# The lattice parameter a of Rh (fcc) as a function of pressure

At what pressure is the lattice parameter a of Rh (fcc) equal to 3.7609 Å, within 0.0040 Å? We settle this with PBEsol calculations in Quantum ESPRESSO 7.5. Only the settings 0, 5, 10, 15 and 20 GPa can actually be computed here.

Starting at 10 GPa, we obtain 3.7440 Å. We are too low at the moment. Recall that pressure usually shortens the lattice parameters. Following that, we try 0 GPa next, which gives 3.7830 Å. The last two runs, joined by a straight line, point to roughly 5.7 GPa. We take 5 GPa, the nearest option, which gives 3.7627 Å. This is within the tolerance, and no further runs are needed.

All runs so far, listed in the order they were done:

```
pressure (GPa),a (Å)
10,3.7440
0,3.7830
5,3.7627
```